The task is to find the biaxial strain in the (001) plane at which TiW2 (Cmmm) has an in-plane stress of -2.70 GPa, within 0.50 GPa, using PBE in the unnamed plane-wave code. The choice is limited to -1.5, -0.75, +0.75 and +1.5 %, since runs are possible only there.

The search starts at +0.75 %, which gives 2.30 GPa. -1.5 % comes next and gives -5.29 GPa. It was chosen because the value so far is too high and more stretching needs more tensile stress.

By a straight line through the last two points the target lies at about -0.73 %. The run at -0.75 %, nearest to it, gives -2.58 GPa. The result is within the tolerance, and no further run is needed.

The complete set of runs, in chronological order, is given in the table.

```
strain (%),in-plane stress (GPa)
0.75,2.30
-1.5,-5.29
-0.75,-2.58
```